## Matching a required density within a set of crystals of space group P2_1/m

Here the search runs over 12 crystals of space group P2_1/m. The aim is a density of 5.84 g/cm³, within 0.20 g/cm³, and each candidate is calculated separately with PET-MAD-S 1.6 in UPET.

What we know in advance is the mean atomic mass of each candidate, shown in the table below.

```
candidate,mean atomic mass (u)
NbMoAs2,84.67
TiVSi4,35.19
TiIrSi2,74.06
PdPtSiGe,100.55
ZrTiO4,33.85
TiTaSi4,56.86
HfTi3Si4,54.30
BaSb2,126.95
SiGeSnN4,39.35
HfTiGe2,92.90
Ag3SnP7,59.92
TiNbSi4,42.19
```

Among crystals of space group P2_1/m, a higher mean atomic mass has mostly gone together with a higher density in earlier results, and the search makes use of this.

Starting with TiVSi4, we find a density of 4.37 g/cm³.

This is too low, so the next candidate should have a higher mean atomic mass: TiTaSi4, with a mean atomic mass of 56.86 u. It gives 6.59 g/cm³.

A linear estimate from the last two results places the target near a mean atomic mass of 49.54 u. The closest candidate left is HfTi3Si4, with 54.30 u. It yields 5.86 g/cm³.

Since the result is within the tolerance, the search has found its crystal.